The maximum atomic spin moment of crystals of space group P-62m and a search for a target value

The question here is which of 10 crystals of space group P-62m has a maximum atomic spin moment of 7.0 μB, within 0.1 μB. The maximum atomic spin moment is calculated one candidate at a time with PBE+U in VASP.

For each candidate, the volume per atom has been calculated before, and the values are given in the table below.

| candidate | volume per atom (Å³) |
|---|---|
| Ba4Co3F14 | 16.01 |
| Ca4Ni3F14 | 12.42 |
| CsCrF4 | 18.45 |
| Sr3V3B2O12 | 12.31 |
| Sr4Fe3F14 | 14.49 |
| Ba3V3C2O12 | 13.58 |
| Ca4Co3F14 | 12.39 |
| Sr4Co3F14 | 14.20 |
| Cs3V3B2O12 | 12.88 |
| Gd3Ni2CuPb12 | 27.29 |

For crystals of space group P-62m, previous calculations suggest that a larger volume per atom usually goes together with a larger maximum atomic spin moment. The search made use of this trend.

For the first candidate, Ba4Co3F14, the calculated maximum atomic spin moment is 2.8 μB. Since the result is below the target, a crystal with a larger volume per atom is chosen next. This is Gd3Ni2CuPb12, whose volume per atom is 27.29 Å³, and it gives 7.0 μB. This matches the target of 7.0 μB within the tolerance, so the search among the crystals ends here.